## Which share of Si replaced by Ge brings Si (diamond) to the target lattice parameter a?

We want the share of Si replaced by Ge that brings the lattice parameter a of Si (diamond) to 5.69 Å, allowing 0.01 Å either way. Calculations with PBE in GPAW settle this. Calculations are only available at the following settings: 0, 12.5, 50, 75 and 100 %.

The first run, at 0 %, gives 5.48 Å. A first run at the outermost setting gave a value that was too low. The only way to go from there is toward the other end, so we tried 12.5 % next and got 5.51 Å. The last step went the right way but not far enough, so we go further, to 75 %. That gives 5.69 Å. This is close enough to the target of 5.69 Å, and the search ends after three runs.